Adjusting the thickness of a film with (110) faces to reach a wanted ionisation energy in CdS (zinc blende)

Exercise: find the thickness of a film with (110) faces for which the ionisation energy of CdS (zinc blende) equals 5.946 eV to within 0.005 eV. We use PBEsol, as implemented in VASP. Only the settings 6.2, 10.3, 14.4 and 18.6 Å are available for the calculations.

Start with a run at 6.2 Å. This gives 5.870 eV.

A first result below the target at the outermost setting leaves only one direction open. The search therefore turns to 10.3 Å and finds 5.949 eV.

The result agrees with the target 5.946 eV within the tolerance. We stop after two runs.